We look for the biaxial strain in the (0001) plane that brings the volume per atom of Hf4Al2CN (P-3m1) to 16.26 Å³, with a tolerance of 0.02 Å³. Each run uses PET-MAD-S 1.6 in UPET. You can run the calculation only at 0, +0.5, +1 and +1.5 %.

A first calculation at 0 % gives 16.00 Å³. So far the result is too low. We know that stretching a crystal usually gives it more volume. This tells us which side to search, and the next run uses +0.5 %, which gives 16.13 Å³.

A straight line through the two latest points meets the target at roughly +1.00 %. At +1 %, the nearest setting, the result is 16.25 Å³. With this result the search is complete.

For reference, the table below repeats each run from this section in the order in which it was performed.

```
strain (%),volume per atom (Å³)
0,16.00
0.5,16.13
1,16.25
```